We determine the strain along [010] under uniaxial stress at which Pb4TeSeS2 (Cmmm) attains a transverse strain of -0.162 % to within 0.020 %, using PET-OMat-S in UPET. No setting other than -2, -1, +1 and +2 % can be sampled.

Starting from -1 %, the calculation gives 0.124 %. The value obtained so far is too high. It is known that a crystal that is stretched in one direction usually shrinks across it, so the search moves to +2 % and obtains -0.231 %.

A straight line through the last two runs reaches the target at about +1.4 %. The nearest available setting, +1 %, gives -0.118 %. Neither +1 % nor +2 %, which are neighbours in the set of available settings, reaches the target of -0.162 % within the tolerance, although their results lie on opposite sides of it. +1 % gives the closest value, -0.118 %. A linear estimate places the target at roughly +1.4 %.